**Finding the share of In replaced by Al that gives In4AsP3 (Amm2) the volume per atom we want**

We run GPAW with PBEsol on In4AsP3 (Amm2) and change the share of In replaced by Al until the volume per atom lands on 23.8 Å³, within 0.2 Å³. The runs are limited to 0, 25, 50, 75 and 100 %, and nothing in between.

Running first at 0 %, we get 25.9 Å³.
Starting at an end of the range, we get a value that is too high. That leaves one direction to search in. 50 % comes next and gives 23.4 Å³.
With the target trapped between 0 % and 50 %, we run 25 % next, which gives 24.6 Å³.
The results for the neighbouring settings 25 % and 50 % straddle 23.8 Å³, but neither comes within the tolerance. 50 % is the closer of the two and gives 23.4 Å³. Joining the two results with a straight line, we reach 23.8 Å³ at about 42 %.